The volume per atom of AlInO3 (R3m) should come to 11.054 Å³ (tolerance 0.010 Å³). The biaxial strain in the (0001) plane is varied, and each setting is calculated with rev-vdW-DF2 in VASP 6.6.1. Runs can be done only at -1.5, -1, -0.5 and 0 %.

The first setting tried is 0 %, which gives 11.082 Å³. So far the value is too high. Known from physics: stretching a crystal usually gives it more volume. Next run uses -1 % and gives 10.949 Å³. Since the target falls between -1 % and 0 %, the next run is at -0.5 %, between them: 11.014 Å³. Search ends without a match. -0.5 % and 0 % are adjacent settings, and 11.054 Å³ falls between their results. Neither is within the tolerance. The nearer one is 0 %, with 11.082 Å³. Linear interpolation puts the target at about -0.21 %.

Below are the runs, in the order they were done.

```
strain (%)  volume per atom (Å³)
0                         11.082
-1                        10.949
-0.5                      11.014
```